### Finding the share of Pt replaced by Pd at which Pt4Si3Ge (Pm) reaches a target mean nearest-neighbour distance

Find the share of Pt replaced by Pd at which Pt4Si3Ge (Pm) has a mean nearest-neighbour distance of 2.4326 Å, within 0.0006 Å. The runs use PBEsol in Quantum ESPRESSO. The available settings are limited to 0, 25, 50, 75 and 100 %.

A first run at 100 % yields 2.4400 Å. An end setting was used first and its value is too high. Only one side is left to search, and 50 % comes next, with 2.4342 Å.

The last two runs, joined by a straight line, meet the target at about 36 %. At 25 %, the nearest setting, the result is 2.4323 Å. Close enough to 2.4326 Å, within the tolerance. Done.